### On the pressure required for a given lattice parameter c of ZrNb3Al2C2 (P3m1)

The aim is to find the pressure at which the lattice parameter c of ZrNb3Al2C2 (P3m1) equals 13.98 Å, within a tolerance of 0.01 Å. The calculations use r2SCAN in GPAW 26.7.0. The set of settings at which calculations were possible is limited to 0, 1.5, 3 and 6 GPa.

At 0 GPa, the initial run yields 14.13 Å. The search has so far produced a value that is too high. As pressure usually shortens the lattice parameters, the next run is made at 1.5 GPa, which returns 14.09 Å. A straight line through the preceding two runs meets the target at approximately 5.6 GPa. Since 6 GPa is the nearest setting available, the calculation is made there, giving 13.97 Å. This lies within the tolerance around the target of 13.98 Å, and the search ends after three runs.